Among 12 films that contain copper, we seek one with a maximum atomic spin moment of 1.665 μB within 0.100 μB. The maximum atomic spin moment is calculated for one candidate at a time with PBE in VASP. Earlier calculations provide the density of states near the Fermi level for every candidate, as summarised in the following table.

```json
[
  {"candidate": "MnAl2Cu(110)", "crystal structure": "P4/mmm", "film": "6.0 Å", "DOS within 0.2 eV of the Fermi level (states/eV per atom)": 0.52},
  {"candidate": "Co2Cu(0001)", "crystal structure": "–", "film": "12 Å, Cu at the surface", "DOS within 0.2 eV of the Fermi level (states/eV per atom)": 0.76},
  {"candidate": "MnCu(11-20)", "crystal structure": "R-3m", "film": "9.0 Å", "DOS within 0.2 eV of the Fermi level (states/eV per atom)": 0.83},
  {"candidate": "CoNiCuIr(110)", "crystal structure": "Pmm2", "film": "6.4 Å", "DOS within 0.2 eV of the Fermi level (states/eV per atom)": 1.42},
  {"candidate": "Fe2CuAuBi2(001)", "crystal structure": "P-4m2", "film": "15.2 Å", "DOS within 0.2 eV of the Fermi level (states/eV per atom)": 1.01},
  {"candidate": "Ni2Cu3(001)", "crystal structure": "Immm", "film": "19.0 Å", "DOS within 0.2 eV of the Fermi level (states/eV per atom)": 1.03},
  {"candidate": "Co5Cu2(001)", "crystal structure": "–", "film": "12 Å, Cu at the surface", "DOS within 0.2 eV of the Fermi level (states/eV per atom)": 1.05},
  {"candidate": "MnCu5(001)", "crystal structure": "P2/m", "film": "6.3 Å", "DOS within 0.2 eV of the Fermi level (states/eV per atom)": 0.47},
  {"candidate": "Al4Co2Cu3(100)", "crystal structure": "–", "film": "9 Å, Co at the surface", "DOS within 0.2 eV of the Fermi level (states/eV per atom)": 0.68},
  {"candidate": "CuAuPtRu(110)", "crystal structure": "Pmm2", "film": "4.5 Å", "DOS within 0.2 eV of the Fermi level (states/eV per atom)": 1.22},
  {"candidate": "Co2Cu4Ag(100)", "crystal structure": "C2/m", "film": "5.3 Å", "DOS within 0.2 eV of the Fermi level (states/eV per atom)": 0.75},
  {"candidate": "Mn3Cu2Pt5Sb5(110)", "crystal structure": "–", "film": "11 Å, Cu at the surface", "DOS within 0.2 eV of the Fermi level (states/eV per atom)": 0.44}
]
```

Among films that contain copper, previous calculations indicate that a higher density of states near the Fermi level generally accompanies a smaller maximum atomic spin moment, and the selection is made accordingly.

The first candidate is Fe2CuAuBi2(001), with a calculated maximum atomic spin moment of 2.756 μB. This result is too high, so a crystal with a higher density of states near the Fermi level is chosen next: CuAuPtRu(110), with a density of states near the Fermi level of 1.22 states/eV per atom. It gives 0.334 μB. From a straight line through the last two results, a density of states near the Fermi level of about 1.10 states/eV per atom is expected to meet the target. The remaining candidate nearest to this is Co5Cu2(001), at 1.05 states/eV per atom, giving 1.699 μB. Its result meets the target of 1.665 μB, so this is the crystal that was looked for.